Here the search runs over 11 crystals of space group C2/m, seeking a band gap of 2.62 eV within 0.10 eV. We compute one candidate at a time, with HSE06@PBE in GPAW. The geometries used here come from an earlier relaxation with rev-vdW-DF2. The mean atomic mass is already known for every candidate and is listed below.

```
candidate   mean atomic mass (u)
GaI                         98.3
MgGeO2                      32.2
GeSnBi4Te8                 146.3
Sn3SeS2                     83.2
GaAgBr2Cl2                  68.1
BaSn2PbF8                   61.2
WMoTe3Se                   123.6
AlB3N4                      14.4
CdSn3O4                     66.6
GePSe3                      68.1
GaAlN2                      31.2
```

For crystals of space group C2/m, previous results suggest that the band gap is mostly smaller where the mean atomic mass is higher. The choice is guided by this.

The search begins with WMoTe3Se, which gives 1.13 eV.

Since this falls short, we choose a candidate with a lower mean atomic mass, namely Sn3SeS2 (83.2 u). Its result is 0.53 eV.

Here the rule of thumb fails, since Sn3SeS2 moves the result away from the target. We bear in mind that the mean atomic mass is not all that counts and continue. To bring the value up, we pick GaAlN2, whose mean atomic mass of 31.2 u is lower. This yields 2.63 eV.

So this crystal is the answer, matching 2.62 eV closely enough.